Finding the pressure at which MgS (rock salt) reaches a target band gap

Which pressure gives MgS (rock salt) a band gap of 3.62 eV, within 0.01 eV? Runs with r2SCAN in the unnamed plane-wave code are carried out until this is settled. Calculations can be carried out only at the following settings: -2, -1, 0, 0.3, 0.7, 1.5, 3, 5, 7.5 and 10 GPa.

We begin at 0 GPa and obtain 3.46 eV. The result falls short of the target. With only one run, the direction is not yet known, so 1.5 GPa is tried next, giving 3.50 eV.

A straight line through the last two runs reaches the target at about 6.00 GPa. The nearest available setting is 5 GPa, which gives 3.58 eV. According to a straight line through the last two points, the target lies at roughly 6.75 GPa. At 7.5 GPa, the nearest available setting, the value is 3.63 eV. Since this is within the tolerance, the search is complete.